At what biaxial strain in the (11-20) plane does the density of SiGe4Sn (P3m1) reach 4.88 g/cm³, within 0.01 g/cm³? Calculations with PBE in CP2K 2026.2 answer this. The choice of setting is limited to -2.25, -1.5, -0.75 and 0 %.

Start at 0 %. This gives 4.78 g/cm³.

The result is too low, and stretching a crystal usually lowers its density. So −1.5 % is the next setting. It yields 4.88 g/cm³.

That is within the tolerance, so no further run is needed. Total: two runs.